To find which of 12 crystals of space group P3m1 that contain nitrogen comes within 6.00 GPa of an elastic constant C44 of 101.19 GPa, I ran PBEsol in VASP for one candidate at a time.

For each candidate, the formation energy is known from previous calculations:

| candidate | formation energy (eV/atom) |
|---|---|
| Al4PN3 | −1.04 |
| ScIn2N3 | −0.58 |
| Al2GaBN4 | −1.00 |
| In2PN | 0.06 |
| TaNb2CN2 | −1.03 |
| Al2GaN3 | −1.20 |
| ZnCdNF | −0.59 |
| HfNbV2N4 | −1.37 |
| ZnSiN2 | −0.61 |
| YScAlN3 | −1.63 |
| Hf2TiC2N | −1.32 |
| Al2InN3 | −0.91 |

Earlier results for crystals of space group P3m1 that contain nitrogen point to a rule that holds for most of them: a higher formation energy goes with a lower elastic constant C44. The candidates were picked on that basis.

First candidate: ZnCdNF, giving 17.39 GPa. Too low. I moved to a lower formation energy with Al2GaN3 (−1.20 eV/atom), which gives 98.01 GPa. So this crystal is the one that was wanted, and no further candidates need to be checked.